The aim is to find the biaxial strain in the (001) plane at which the mean nearest-neighbour distance of AlGa2As3 (Imm2) equals 2.460 Å to within 0.001 Å. Calculations were performed with PET-OMAD-S in UPET. Within this data set, the setting takes the values -1.5, -0.75, 0, +0.75 and +1.5 % only.

The first run, at -1.5 %, gives 2.442 Å. Because stretching a crystal usually moves its atoms apart and the present value is too low, setting 0 % was taken next. It gave 2.454 Å.

From a straight line through the previous two runs, the target is expected at about +0.75 %. The next run was therefore made at +0.75 % and gives 2.460 Å. This is within the tolerance, and the search ends after three runs.

The runs are collected below in the order in which they were made.

```
strain (%),mean nearest-neighbour distance (Å)
-1.5,2.442
0,2.454
0.75,2.460
```